The aim is to find the pressure at which the density of HfWO5 (I4mm) reaches 5.80 g/cm³, within 0.04 g/cm³. Calculations with PBEsol in VASP are used to answer this. The choice is limited to 0, 4, 8 and 12 GPa, because runs were possible only at these settings.

At 0 GPa, the first calculation gives 5.47 g/cm³. Up to this point the value was too low. It is known that pressure raises the density, so the search moved to 8 GPa and obtained 5.81 g/cm³. This is within the tolerance, so the search ended after two runs. By interpolation between the runs, exactly 5.80 g/cm³ corresponds to about 7.76 GPa.